Biaxial strain in the (0001) plane as a control on the density of Si4SnC5 (R3m)

At which biaxial strain in the (0001) plane does the density of Si4SnC5 (R3m) reach 4.205 g/cm³, within 0.007 g/cm³? We answer this with PBE calculations in VASP. The choice of settings is limited to -1, -0.5, 0, +0.5 and +1 %.

Starting at +0.5 % gives 4.128 g/cm³.
So far the result is too low. We know that stretching a crystal usually lowers its density. This points to 0 % as the next setting, which gives 4.165 g/cm³.
From the last two runs, a linear estimate gives roughly −0.54 %. The nearest setting is −0.5 %, with a result of 4.202 g/cm³.
The deviation from the target of 4.205 g/cm³ is within the tolerance, so no further runs are needed.